**Volume per atom of CdTe (zinc blende) as a function of share of Cd replaced by Hg: locating a target value**

For CdTe (zinc blende), the share of Cd replaced by Hg is sought at which the volume per atom equals 34.535 Å³ within 0.020 Å³. The search uses PBEsol as implemented in VASP. Only the settings 0, 25, 50, 75 and 100 % are available for these runs.

At 25 %, the starting point, the result is 34.305 Å³.

This is below the target, and a single run does not show which way to move, so a second run is made at 0 %. It gives 34.212 Å³.

Since the value moved further from the target, the next run goes the other way, to 75 %. The result is 34.523 Å³.

With this the target of 34.535 Å³ is met to within tolerance, and no further runs are needed.